What pressure brings the lattice parameter a of LaYAl2O6 (I-42m) to 5.2173 Å, within 0.0020 Å? This was settled by calculations with PBEsol, using VASP 6.6.1. The answer has to be looked for among 0, 1.5, 3 and 4.5 GPa, since runs are possible at these settings only.

A first run was made at 0 GPa and gave 5.2573 Å.

The run so far gave a value that is too high, and pressure usually shortens the lattice parameters. This points towards 3 GPa, which was run next and gave 5.2300 Å.

A straight line through the last two runs reaches the target at about 4.4 GPa. The nearest available setting, 4.5 GPa, was run next and gave 5.2171 Å.

The target is met at 4.5 GPa, where 5.2171 Å was obtained. Three runs were needed in all.